Which of 9 crystals of three elements had a volume per atom of 32.912 Å³, within 0.900 Å³? To find out, we calculated the volume per atom of one candidate at a time, using PBE+D3 in SIESTA. The mean atomic mass of each candidate was known beforehand and is listed below.

```
candidate  structure  mean atomic mass (u)
Mg2AsCl          R3m                    40
Ba3CdF8        Pm-3m                    56
LiNO3           R-3c                    14
AlP3O9            Cc                    20
Cd2TeSe        P-4m2                   108
ZnSnO3          C2/m                    46
MgHg2Te3       I-4m2                   135
BiSbTe3         P2/m                   143
SnPbSb2          R3m                   142
```

From earlier results we knew that, for crystals of three elements, the volume per atom mostly rose with the mean atomic mass. So when we needed a larger volume per atom, we looked at candidates with a higher mean atomic mass.

We began with LiNO3 and obtained a volume per atom of 9.580 Å³. The last value was too low, so we looked for a higher mean atomic mass. With 108 u, Cd2TeSe fit, and it gave 31.769 Å³. The result was below the target. We therefore picked MgHg2Te3, with a higher mean atomic mass of 135 u, and got 33.865 Å³. At this point the search stopped without a match. Based on the results so far and the rule that guided the search, the crystal we wanted should have had a mean atomic mass between 108 u and 135 u, but none of the untried candidates fell in that range. The closest result came from MgHg2Te3, with 33.865 Å³.